Suppose we want the lattice parameter c of Al2GaAs3 (Imm2) to be 5.543 Å, give or take 0.007 Å. What pressure is needed? Calculations with PET-OMAD-S+D3(BJ), using UPET, will tell us. Each calculation has to use one of the settings listed here: 0, 1.5, 3, 4.5 and 6 GPa.

A first run at 0 GPa returns 5.617 Å.

So far the value is too high. Since pressure usually shortens the lattice parameters, the next setting to try is 3 GPa, which gives 5.546 Å. That falls within the tolerance, and the search is complete.